# Selecting a crystal by formation energy from a set of crystals of space group Cmmm

We want to find, among 12 crystals of space group Cmmm, a crystal with a formation energy of -0.4116 eV/atom, allowing 0.1000 eV/atom either way. The formation energy is calculated one candidate after another with r2SCAN in VASP 6.6.1. The table below lists, for each candidate, the mean nearest-neighbour distance obtained in earlier calculations.

```
candidate   mean nearest-neighbour distance (Å)
TiTaAl6                                    2.70
AuRh3                                      2.74
NaLiTa2O6                                  2.07
La4NiO8                                    2.09
HfTi2Pb3S9                                 2.49
ScWO4                                      1.98
ZrHfTi2N4                                  2.20
ZrGe3Sn2O9                                 2.03
Ag2PbPBr                                   2.59
VRu2WO8                                    1.93
Al4CoCu2Pt                                 2.53
La2ScTaO7                                  2.14
```

To guide the choice, we use what earlier results for crystals of space group Cmmm show, namely that a larger mean nearest-neighbour distance usually comes with a higher formation energy.

The search opens with NaLiTa2O6, whose formation energy is -2.8929 eV/atom. We are below the target and therefore move to a larger mean nearest-neighbour distance. For TiTaAl6, at 2.70 Å, we find -0.4114 eV/atom. This crystal is therefore the one we were looking for.